### Screening crystals of space group Fm-3m for a given elastic constant C44

Which of 12 crystals of space group Fm-3m has an elastic constant C44 of 129 GPa, within 3 GPa? The elastic constant C44 is calculated for one candidate at a time, with r2SCAN in VASP.

Earlier calculations give the mean nearest-neighbour distance of each candidate. The table below lists them.

| candidate | mean nearest-neighbour distance (Å) |
|---|---|
| Ba2InOsO6 | 2.183 |
| HfTiCl6 | 2.446 |
| Ba2YNbO6 | 2.219 |
| Ca6SiBiN2 | 2.622 |
| Ba2AlOsS6 | 2.574 |
| Ba2AlOsO6 | 2.132 |
| Cu7W | 2.589 |
| HfTiBr6 | 2.601 |
| Ba2AlOsSe6 | 2.712 |
| Li3Ge | 2.690 |
| Cs2ReCl6 | 2.661 |
| Ba2NiWO6 | 2.137 |

Earlier results for crystals of space group Fm-3m suggest a rule. A larger mean nearest-neighbour distance mostly comes with a lower elastic constant C44. Candidates were chosen with this in mind.

First, Ba2AlOsSe6 is tried. It gives an elastic constant C44 of 24 GPa.

The result is below the target. So the next candidate has a smaller mean nearest-neighbour distance: Ba2AlOsO6, at 2.132 Å. It gives 130 GPa.

This is the crystal that was looked for. No further crystals were checked.